Strain along [110] under uniaxial stress required for a specified minimum direct gap in GaAlN2 (P4/mmm)

For GaAlN2 (P4/mmm), the strain along [110] under uniaxial stress is varied until the minimum direct gap equals 2.293 eV within 0.010 eV. Each run is a PW91 calculation in ABINIT. Before these calculations, all structures had been relaxed with PBEsol. The accessible settings are limited to -1.5, -0.75, 0, +0.75 and +1.5 %.

Starting at 0 %, the calculation gives 2.235 eV. Too low. To establish the direction, the next run is at +0.75 %, which gives 2.135 eV.

The last two runs, joined by a straight line, give an estimate of about −0.44 %. The next run is at −0.75 %, the nearest setting available, and gives 2.262 eV. The step was too small. Going further, to −1.5 %, gives 2.294 eV. This satisfies the tolerance, so no further runs are needed. Total: four runs.